## Crystals of space group Fm-3m: search for a prescribed mean nearest-neighbour distance

Among 12 crystals of space group Fm-3m, which one has a mean nearest-neighbour distance of 2.74 Å, to within 0.02 Å? Candidates are calculated one after the other with r2SCAN+rVV10 in VASP.

The mean atomic mass is already known for each candidate and is listed in the following table.

\begin{tabular}{lr}
\hline
candidate & mean atomic mass (u) \\
\hline
Mg2Sc6C & 36.7 \\
Cs2SeCl6 & 61.9 \\
Y6AlGaC2 & 65.4 \\
AlPt7 & 174.1 \\
VMo3 & 84.7 \\
NbMo3 & 95.2 \\
Ba2HfTaO6 & 73.0 \\
Mg2Sc6N & 36.9 \\
TiRh7 & 96.0 \\
Fe8CN & 47.3 \\
Mg2Sc6O & 37.1 \\
TaMo3 & 117.2 \\
\hline
\end{tabular}

Earlier results for crystals of space group Fm-3m show that those with a higher mean atomic mass mostly have a larger mean nearest-neighbour distance. This relation is used to guide the choice of candidates.

Cs2SeCl6 is taken as the first candidate. The calculated mean nearest-neighbour distance is 2.68 Å. Since the result falls short of the target, the next candidate should have a higher mean atomic mass. Ba2HfTaO6, at 73.0 u, is selected and yields 2.21 Å. Contrary to expectation, the result for Ba2HfTaO6 is further from the target. The mean atomic mass alone does not account for the behaviour, and the search continues. As the result is too low, a candidate with a higher mean atomic mass is taken next. For AlPt7 (174.1 u), the calculation gives 2.77 Å. Being above the target, this result points to a crystal with a lower mean atomic mass. TaMo3, whose mean atomic mass is 117.2 u, gives 2.75 Å. This crystal meets the criterion, and no further candidates need to be examined.